The aim is a crystal among 11 films that contain indium whose surface energy is 0.34 J/m², within 0.02 J/m². The surface energy is obtained with MACE-MPA-0 in MACE 0.3.16 for one candidate after another.

The table lists the mean nearest-neighbour distance of each candidate from earlier calculations.

```
candidate          crystal structure    film  mean nearest-neighbour distance (Å)
AlInAsP(11-20)                  P3m1   8.1 Å                               2.4422
Al3In2P5(11-20)                  R3m   6.0 Å                               2.3910
Ga2InSb2As(11-20)               P3m1   8.8 Å                               2.6058
InSb(10-10)                 wurtzite  15.9 Å                               2.8385
AlGaInP3(11-20)                 P3m1   4.0 Å                               2.3479
GaInP2(100)                   Pmn2_1   6.0 Å                               2.3956
In5Sb3AsP(11-20)                 R3m   8.9 Å                               2.6960
La2InNi2(100)                 P4/mbm   3.8 Å                               2.5579
AlIn2Cu3O6(100)                 C2/m   7.0 Å                               1.8774
In3AsP2(11-20)                  P3m1   8.4 Å                               2.5588
AlInSbAs(11-20)                  R3m   4.3 Å                               2.5538
```

Among films that contain indium, a larger mean nearest-neighbour distance has mostly gone with a lower surface energy in earlier results. The search uses this to pick the next candidate. For AlGaInP3(11-20), the first candidate, the surface energy comes out as 0.59 J/m². Too high, so the search moves to a larger mean nearest-neighbour distance. AlInSbAs(11-20), with 2.5538 Å, gives 0.34 J/m². The search ends with this crystal, which meets the target of 0.34 J/m² after two runs.